## Searching crystals that contain carbon for a target minimum optical phonon frequency

Target: a minimum optical phonon frequency of 120.5 cm⁻¹, tolerance 6.0 cm⁻¹, among 9 crystals that contain carbon. The calculations use PBE in CP2K 2026.2 and treat one candidate at a time.

Already known for each candidate is the mean atomic mass, listed here:

```
candidate        mean atomic mass (u)
TiSi2C3 (I-4m2)                  23.3
CdGeCS (Pmm2)                    57.3
Ti2NbCN2 (Immm)                  38.1
Ti2CN (P4/mmm)                   30.4
Ge3C (P2/m)                      57.5
ScNbC2 (P4/mmm)                  40.5
ZrTaC2 (P4/mmm)                  74.0
GePb3C2 (I-4m2)                 119.7
HfTaC (P3m1)                    123.8
```

The choice follows a trend seen in earlier results for crystals that contain carbon. Those with a higher mean atomic mass mostly have a lower minimum optical phonon frequency.

The first candidate is TiSi2C3, with a minimum optical phonon frequency of 216.5 cm⁻¹. That is too high, so the next candidate has a higher mean atomic mass: ZrTaC2, at 74.0 u. It gives 191.7 cm⁻¹. The value is too high. Next comes GePb3C2, with a higher mean atomic mass of 119.7 u, and it gives 36.5 cm⁻¹. The search ends without a match. The results so far and the search rule place the wanted crystal at a mean atomic mass between 74.0 u and 119.7 u, but no untried candidate falls in that range. The closest result is that of ZrTaC2, at 191.7 cm⁻¹.